Here the search runs over crystals, not settings: 11 point defects in crystals that contain oxygen, each calculated in turn with PBEsol in the unnamed plane-wave code, until one has a substitution energy of -2.830 eV within 0.300 eV.

Each candidate's change in volume per atom is known from earlier calculations and is shown below.

| candidate | crystal structure | defect | change in volume (%) |
|---|---|---|---|
| Mg2ZnO3 | P2/m | Li-doped, cell of 48 atoms | -0.711 |
| Y2TaNbO8 | C2 | F-doped, cell of 24 atoms | 0.513 |
| InAgSe2O8 | C2/m | F-doped, cell of 48 atoms | -0.790 |
| ZnGeO3 | Pnma | Si-doped, cell of 40 atoms | -1.395 |
| Re3MoO12 | P4/mmm | F-doped, cell of 32 atoms | 0.477 |
| KZn2BBr2O3 | R32 | As-doped, cell of 36 atoms | -0.072 |
| Sc2AlInO6 | R3 | Pb-doped, cell of 40 atoms | 4.245 |
| SiO2 | P1 | Se-doped, cell of 60 atoms | 1.476 |
| Al4Bi2O9 | Pbam | Ge-doped, cell of 30 atoms | -1.005 |
| MgCo3O4 | P2/m | Fe-doped, cell of 32 atoms | 0.467 |
| Li6BrClO2 | P4/mmm | Ni-doped, cell of 30 atoms | 0.141 |

Among point defects in crystals that contain oxygen, a larger change in volume per atom mostly goes with a higher substitution energy, according to earlier results. This helps us choose. The calculation for Se-doped SiO2, the first candidate, gives 4.288 eV. Too high. We pick a crystal with a smaller change in volume per atom, Ge-doped Al4Bi2O9 (-1.005 %), and get 0.571 eV. This lies above the target. A crystal with a smaller change in volume per atom comes next, namely Si-doped ZnGeO3 (-1.395 %), and the result is -2.737 eV. This crystal meets the target within the tolerance, and the search ends after three runs.